At which biaxial strain in the (010) plane does the density of Si3Ge5 (Pm) come to 4.18 g/cm³, to within 0.01 g/cm³? We answer this question with Tersoff calculations in LAMMPS. Runs may be carried out at -1, 0, +1 and +2 %, and at no other settings.

The calculation at 0 %, our starting point, gives 4.30 g/cm³. We know from physics that stretching a crystal usually lowers its density. With the present value too high, the appropriate next setting is +2 %, and the calculation there gives 4.18 g/cm³. The result therefore meets the target within the tolerance. In total, two runs were needed.